At which pressure does Si2GeN4 (R3m) reach a lattice parameter c of 13.592 Å, within 0.010 Å? This is answered with MACE-MPA-0 calculations in MACE 0.3.16. Only the settings 0, 4, 8 and 16 GPa are available for calculation.

The first run, at 0 GPa, gives 13.826 Å. The search has so far given a value that is too high. We used the fact that pressure usually shortens the lattice parameters to choose the next setting. That setting is 4 GPa. The result is 13.763 Å. The last two runs, joined by a straight line, point to about 14.9 GPa. The closest available setting, 16 GPa, gives 13.596 Å. The target is met within the tolerance. The search ends with this run.